Using revPBE+D3(BJ) in CP2K 2026.2, we search for the share of Ba replaced by Ca at which the mean nearest-neighbour distance of Ba3PbO (Pm-3m) equals 2.827 Å, give or take 0.020 Å. Calculations are available only at 0, 33.3, 66.7 and 100 %, so the answer has to be one of these settings.

Starting at 100 %, we find 2.609 Å.

Too low at the outermost setting: the remaining candidates all lie on one side. Moving to 33.3 %, we obtain 2.835 Å. This lies within the tolerance, so 2.827 Å counts as reached after two runs in total.